**How to tune the volume per atom of Al2In3As2P3 (Cm) through the biaxial strain in the (001) plane**

For Al2In3As2P3 (Cm), we want to find the biaxial strain in the (001) plane at which the volume per atom comes to 24.028 Å³, within 0.040 Å³. We answer this with calculations using PBEsol in VASP. To answer this, we work with a short list of settings: -1.5, -0.75, 0, +0.75 and +1.5 %. No other settings can be used for the runs.

To start, we run the calculation at 0 %. It gives 24.233 Å³. The value so far is too high. We know that stretching a crystal usually gives it more volume, so the next setting should lie on the side this points to. We try -1.5 %, which gives 23.830 Å³. A linear estimate from the last two runs puts the target at about -0.76 %. The nearest setting we can use is -0.75 %, which gives 24.032 Å³. We have reached 24.028 Å³ within the tolerance, and the search ends here.